Question: at which pressure does the density of Nb6P5C (P2/m) reach 6.913 g/cm³, within 0.010 g/cm³? We answer it with calculations using PBEsol in VASP 6.6.1. The available settings are 0, 3, 6 and 9 GPa. There are no runs at any other setting.

Starting point: 0 GPa, which gives 6.621 g/cm³.

We know that pressure raises the density. With the current value too low, that points to 6 GPa, and the run there gives 6.822 g/cm³.

A linear estimate from the last two runs gives about 8.7 GPa. The closest available setting is 9 GPa, and it gives 6.916 g/cm³.

Inside the tolerance. The search finishes after three runs.

The table lists every run described above, in the order in which they were made.

```
pressure (GPa)  density (g/cm³)
0                         6.621
6                         6.822
9                         6.916
```